# Which of the crystals that contain rhenium has the wanted volume per atom

The task is to find which of 14 crystals that contain rhenium has a volume per atom of 16.715 Å³, to within 0.400 Å³. We work through the candidates one by one. The calculations use r2SCAN in VASP.

We already know the mean atomic mass for all candidates. The table shows these values.

| candidate | structure | mean atomic mass (u) |
|---|---|---|
| Re2MoO9 | P4/mmm | 51 |
| Na3Li2ReO6 | C2 | 30 |
| Re3MoTe4S4 | R3m | 108 |
| Mn3Al2Re | Amm2 | 67 |
| TiNbRe2 | C2/m | 128 |
| GaRe3 | I4/mmm | 157 |
| Re3Pb | P4mm | 191 |
| ReW | Cmmm | 185 |
| VRe | CsCl type | 119 |
| HfNbRe2 | C2/m | 161 |
| TiRe2 | P6_3/mmc | 140 |
| Ca2LiReO6 | Fm-3m | 37 |
| Al2Re | P6_3/mmc | 80 |
| Re2MoSe4 | P1 | 112 |

For crystals that contain rhenium, earlier results show that the mean atomic mass and the volume per atom mostly rise together. So a higher mean atomic mass points to a larger volume per atom. I chose candidates with this in mind.

We start with VRe. The result is 13.812 Å³. This is too low. So we pick a crystal with a higher mean atomic mass: HfNbRe2, with 161 u. It gives 16.623 Å³. It meets the target within the tolerance. The search needed two runs to find this crystal.